## Finding a crystal with a given product of resistivity and mean free path among crystals of space group P4/nmm

We have 10 crystals of space group P4/nmm. We want one with a product of resistivity and mean free path of 88.1 ×10⁻¹⁶ Ω m², give or take 1.0 ×10⁻¹⁶ Ω m². Each candidate is calculated separately with PBEsol in VASP 6.6.1.

We start from what earlier calculations give us. That is the volume per atom of every candidate, listed below.

```
candidate  volume per atom (Å³)
NaZnSb                    23.84
TaPt                      16.43
MoSbN                     16.62
TaNi                      14.07
AgPt                      15.68
LiTi                      18.01
TaPd                      16.11
TiCuMo                    14.21
ZrTiSi                    17.15
GaBi                      25.65
```

Among crystals of space group P4/nmm, earlier results link the two properties. A larger volume per atom mostly comes with a larger product of resistivity and mean free path. That guides the next choice.

The first candidate is MoSbN. Its product of resistivity and mean free path comes out at 44.1 ×10⁻¹⁶ Ω m².

Too low. We move to NaZnSb, whose volume per atom is larger at 23.84 Å³. That gives 87.6 ×10⁻¹⁶ Ω m².

That is close enough to the target. This crystal is the one, and it took two runs to find.